### Controlling the lattice parameter c of ScTaC2 (Pmmn) through the share of C replaced by B

Which share of C replaced by B brings the lattice parameter c of ScTaC2 (Pmmn) to 6.418 Å, within 0.003 Å, was established by successive PBEsol calculations with VASP. Calculations are available only at 0, 6.25, 12.5 and 25 %, so the search is confined to these settings.

The search begins at 25 %, where the value is 6.485 Å. With the first run placed at one end of the range of settings and its result too high, the remaining candidates all lay on one side, and the following run, at 6.25 %, gave 6.428 Å. The previous step fell short of the target, so the setting was taken further, to 0 %, where the value is 6.417 Å. That result falls within the tolerance, which brought the search to an end. By interpolation, the value would equal 6.418 Å precisely at approximately 0.57 %.